## Finding the biaxial strain in the (100) plane that gives HfMn3Fe3SiGe5 (P2) a chosen density

We want the density of HfMn3Fe3SiGe5 (P2) to come to 8.713 g/cm³, give or take 0.020 g/cm³, by changing the biaxial strain in the (100) plane. Each run is a calculation with PBEsol in the unnamed plane-wave code. Only the following settings are available for runs: -1.6, -0.8, 0, +0.8 and +1.6 %.

The run at 0 % comes first and gives 8.825 g/cm³. Because stretching a crystal usually lowers its density, a result that is too high points toward +1.6 %. Running at +1.6 %, we obtain 8.623 g/cm³. From a straight line through the last two points we estimate +0.89 %. The closest setting available is +0.8 %, giving 8.723 g/cm³. This result is close enough to the target of 8.713 g/cm³, and we stop here after three runs.